Na2NiH4Se2O10 (P-1): finding the biaxial strain in the (100) plane that gives the wanted strain normal to the plane

Goal: a strain normal to the plane of 0.726 % for Na2NiH4Se2O10 (P-1), within 0.200 %, by adjusting the biaxial strain in the (100) plane. Calculations: PBE, VASP 6.6.1. The only settings available for runs are -2, -1, +1 and +2 %.

I began with +1 % and got -0.734 %. The result so far is too low. Since a crystal that is stretched in a plane usually gets thinner across it, I moved to -2 %, which gives 1.731 %. From a linear estimate over the last two runs, the target should be near -0.8 %. The nearest setting I can use is -1 %: 0.847 %. This lies within the tolerance, which ends the search after three runs.